Among 9 crystals of three elements, the aim is a band gap of 1.085 eV within 0.100 eV. Candidates are calculated one after another with r2SCAN in GPAW. The crystal structures were relaxed with PBEsol before these calculations. Already available for all candidates is the mean atomic mass, listed here.

| candidate | structure | mean atomic mass (u) |
|---|---|---|
| MgGeO3 | R32 | 29.0 |
| TiGeO4 | P6_3mc | 30.7 |
| InCuO2 | R-3m | 52.6 |
| Al2CuRu | P4/mmm | 54.6 |
| LiNbO3 | P4mm | 29.6 |
| AlIr2W | Heusler | 148.8 |
| ZrHfS4 | P-4m2 | 66.3 |
| ZrInCu2 | Heusler | 83.3 |
| CoPdGe2 | Pmn2_1 | 77.7 |

Among crystals of three elements, a higher mean atomic mass has mostly gone with a smaller band gap in earlier results, and the search uses this as a guide.

For ZrInCu2, the first candidate, the result is 0.000 eV. The next candidate, ZrHfS4, has a lower mean atomic mass (66.3 u), as the last result was too low. It gives 1.132 eV. This is the crystal that was looked for, and the search ends here.